# Screening tin vacancies in crystals that contain carbon by their defect formation energy

The goal is a defect formation energy of 3.46 eV, within 0.10 eV, found among 11 tin vacancies in crystals that contain carbon. The defect formation energy of each candidate is calculated in turn with PBEsol in GPAW. Earlier calculations give the maximum shift of a host atom for each candidate:

\begin{tabular}{lrrr}
\hline
candidate & crystal structure & defect & max. shift of a host atom (Å) \\
\hline
Ge6SnC & P3m1 & Sn vacancy, cell of 31 atoms & 0.58 \\
Si4Ge3Sn2C3 & P3m1 & Sn vacancy (4-fold site), cell of 35 atoms & 0.29 \\
Si4GeSn2C5 & P3m1 & Sn vacancy (site 2 of 2), cell of 35 atoms & 0.55 \\
Ge2Sn3C & P3m1 & Sn vacancy (next to 1 C), cell of 23 atoms & 0.73 \\
SiSnC2 & P3m1 & Sn vacancy (site 3 of 3), cell of 35 atoms & 0.16 \\
SnGeSiC & P3m1 & Sn vacancy, cell of 35 atoms & 0.46 \\
Si2Ge2SnC & P3m1 & Sn vacancy, cell of 23 atoms & 0.45 \\
Si4SnC5 & R3m & Sn vacancy, cell of 39 atoms & 0.16 \\
Si5Sn2C & Cmm2 & Sn vacancy, cell of 31 atoms & 0.62 \\
Si7Sn2C & Cm & Sn vacancy (site 2 of 2), cell of 29 atoms & 1.31 \\
Si5Ge4Sn3C4 & P3m1 & Sn vacancy (next to 3 C), cell of 47 atoms & 2.40 \\
\hline
\end{tabular}

The choice is guided by earlier results for tin vacancies in crystals that contain carbon. There, crystals with a larger maximum shift of a host atom mostly had a lower defect formation energy.

We start with the Sn vacancy in Si7Sn2C and get 1.14 eV. That is below the target. A crystal with a smaller maximum shift of a host atom should help, so the Sn vacancy in Si4Ge3Sn2C3 (0.29 Å) is next, giving 4.40 eV. By a linear estimate, the target needs a maximum shift of a host atom of about 0.58 Å. Among the remaining crystals, the Sn vacancy in Ge6SnC is closest at 0.58 Å. Its result is 3.36 eV. That matches 3.46 eV within the tolerance, so this is our crystal.